### KLaHfTiO6 (F-43m): density as a function of pressure

The aim was to find the pressure at which the density of KLaHfTiO6 (F-43m) reached 6.878 g/cm³, within 0.020 g/cm³. This was determined by calculations with r2SCAN in VASP 6.6.1. Runs were possible only at the following settings: 0, 3, 6, 9 and 12 GPa.

The search began at 3 GPa, where the result was 6.598 g/cm³. The current value was too low, and because pressure raises the density, the search turned to the side this implied. At 9 GPa the result was 6.784 g/cm³.

A linear estimate put the target at approximately 12.0 GPa. The closest setting that could be used was 12 GPa, where the result was 6.871 g/cm³. As this was within the tolerance, the search stopped at that point.